The biaxial strain in the (0001) plane at which Si3Ge3N8 (R3) reaches a desired in-plane stress

This search asks which biaxial strain in the (0001) plane gives Si3Ge3N8 (R3) an in-plane stress of -4.2 GPa, to within 0.5 GPa. Each step is a PBE calculation in Quantum ESPRESSO 7.5. Each candidate setting must come from this list: -1, -0.5, +0.5 and +1 %.

Starting at -1 %, we get -5.1 GPa.
The value so far is too low. Since more stretching needs more tensile stress, the next run moves to +0.5 %, which gives 2.4 GPa.
Since the runs at -1 % and +0.5 % bracket the target, the next one goes to -0.5 %, which yields -2.5 GPa.
The target of -4.2 GPa lies between the results for -1 % and -0.5 %, two neighbouring settings, yet neither result falls within the tolerance. The closer one is -1 %, with -5.1 GPa. A straight line between the two results reaches the target at about -0.83 %.

For reference, the table gathers all of these runs in the order they happened.

```
strain (%),in-plane stress (GPa)
-1,-5.1
0.5,2.4
-0.5,-2.5
```